The aim is to find, among 12 crystals that contain oxygen, one whose band gap equals 2.4 eV within 0.3 eV. Candidates are calculated one at a time with HSE06, using the unnamed code. All structures used here were relaxed beforehand with r2SCAN. The mean atomic mass of each candidate is already known and is listed below.

```
candidate           mean atomic mass (u)
MgSO4 (Cmcm)                        20.1
LiAlO2 (R3m)                        16.5
Sr3InO (Pm-3m)                      78.7
Cu2O (Pn-3m)                        47.7
SiO2 (P4_12_12)                     20.0
Ba2ZrTiO6 (Fm-3m)                   51.0
Ba2HfTiO6 (P4/mmm)                  59.7
Al2O3 (C2/m)                        20.4
MgO (rock salt)                     20.2
ScAlO3 (R-3c)                       24.0
LiTaO3 (R3c)                        47.2
Sr3V2O7 (I4/mmm)                    39.7
```

Earlier results for crystals that contain oxygen link a higher mean atomic mass to a smaller band gap in most cases, and the candidates are chosen accordingly. For MgO, the first candidate, the band gap comes out as 6.5 eV. The value is too high. We therefore turn to Ba2ZrTiO6, whose mean atomic mass is higher at 51.0 u, and obtain 3.9 eV. To lower the result, we select Ba2HfTiO6, with a higher mean atomic mass of 59.7 u. Its value is 3.3 eV. A straight line through the two most recent results meets the target at a mean atomic mass near 72.8 u. The nearest remaining candidate, Sr3InO with 78.7 u, gives 0.0 eV. No untried candidate has a mean atomic mass in the interval from 59.7 u to 78.7 u, which is where the results and the search rule locate the wanted crystal. The search therefore stops here. The nearest result was that of Ba2HfTiO6, 3.3 eV.